Which of 12 films that contain strontium reaches a work function of 3.711 eV, within 0.060 eV? To answer this, I computed the work function of one candidate at a time with PBEsol in GPAW. The following table gives the previously calculated mean nearest-neighbour distance for each candidate.

```
candidate       crystal structure                     film  mean nearest-neighbour distance (Å)
SrScSi4(100)                I-4m2                    8.4 Å                                 2.52
SrAl2Ga2(010)                Imm2                    4.5 Å                                 2.77
SrLa(11-20)               WC type                   15.4 Å                                 3.53
SrGa4(100)                 I4/mmm                    8.8 Å                                 2.76
SrHf5(110)                   P2/m                    5.6 Å                                 2.90
SrPd2As2(100)              I4/mmm                    8.7 Å                                 2.60
SrCaSi4(11-20)                  –   8 Å, Sr at the surface                                 2.61
BaSr2(10-10)                    –  11 Å, Ba at the surface                                 4.14
Sr5Ga2Si8(001)                  –   8 Å, Ga at the surface                                 2.66
SrRu2As2(100)              I4/mmm                    8.3 Å                                 2.56
SrAg2As2(100)              P4/nmm                   11.0 Å                                 2.72
SrAl4(100)                 I4/mmm                   13.2 Å                                 2.78
```

I chose candidates using a trend seen in earlier results for films that contain strontium: those with a larger mean nearest-neighbour distance mostly have a smaller work function. The search opened with SrPd2As2(100), which yielded 3.956 eV. Since the result is above the target, the next candidate was SrAl4(100), with a larger mean nearest-neighbour distance of 2.78 Å. This gave 3.695 eV. This matches the target of 3.711 eV within the tolerance, so the search ended here after two runs.